Volume per atom of GeSn (Pmm2) as a function of strain along [010] under uniaxial stress

For GeSn (Pmm2), the question is which strain along [010] under uniaxial stress gives a volume per atom of 29.12 Å³ within 0.01 Å³. Each run is a SevenNet-l3i5 calculation in SevenNet. The entries for this crystal cover -3, -2, -1 and 0 % and no other settings.

Starting at 0 %, the run gives 29.20 Å³. The last result is too high. As stretching a crystal usually gives it more volume, the next candidate is -2 %, whose run gives 29.04 Å³. Drawing a straight line through the last two runs puts the target near -1.0 %. The closest available setting is -1 %, which gives 29.12 Å³. The result lies within the tolerance, and the search stops here.

Below is a list of all runs, in the order in which they were made.

```
strain (%)	volume per atom (Å³)
0	29.20
-2	29.04
-1	29.12
```